Question: which of the 15 crystals that contain lanthanum has a formation energy of -1.2813 eV/atom, within 0.1000 eV/atom? The formation energy is calculated with PBEsol in VASP 6.6.1, one candidate at a time. For each candidate, the volume per atom is already available from earlier calculations:

| candidate | structure | volume per atom (Å³) |
|---|---|---|
| LaSc2BiO6 | P-3m1 | 14.64 |
| LaLuSc2O6 | Pm | 12.73 |
| Li2La2Si3 | Cmcm | 20.28 |
| LaAu3 | P6_3/mmc | 21.59 |
| La2AlRuO6 | Fm-3m | 11.35 |
| La2ZrPbO6 | R32 | 17.01 |
| KLaIrO4 | I4mm | 13.63 |
| LaCBrN2 | P2_1/m | 16.42 |
| La4MgZnO8 | Cmmm | 13.43 |
| LaRu3As2 | P6/mmm | 17.10 |
| La3Sc2TiO9 | Cmmm | 12.82 |
| NaLaZr2O6 | P4/mmm | 13.75 |
| LaAlAsP | P3m1 | 27.93 |
| LaZrCoAu | Amm2 | 20.57 |
| La2Y2O | P4/mmm | 24.62 |

For crystals that contain lanthanum, earlier results indicate that volume per atom and formation energy mostly rise together: a larger volume per atom usually means a higher formation energy. The next candidate is picked on this basis.

1. For LaLuSc2O6, the first candidate, the formation energy is -3.5006 eV/atom.
2. The result falls short of the target. Next: LaAu3, whose volume per atom is larger (21.59 Å³). Result: -0.6490 eV/atom.
3. Estimate (straight line, last two results): volume per atom of 19.63 Å³. Remaining candidate closest to it: Li2La2Si3, 20.28 Å³. Result: -0.6536 eV/atom.
4. The result exceeds the target. Next: LaRu3As2, whose volume per atom is smaller (17.10 Å³). Result: -0.5078 eV/atom.
5. Result for LaRu3As2: further from the target, against expectation from volume per atom. The search continues nonetheless. Since the last result is too high, the next candidate has a smaller volume per atom: NaLaZr2O6, at 13.75 Å³, giving -3.2509 eV/atom.
6. The last two results, joined by a straight line, place the target near a volume per atom of 16.16 Å³. LaCBrN2, with 16.42 Å³, comes nearest and gives -1.2491 eV/atom.

The target is -1.2813 eV/atom, and this crystal meets it. Total: six runs.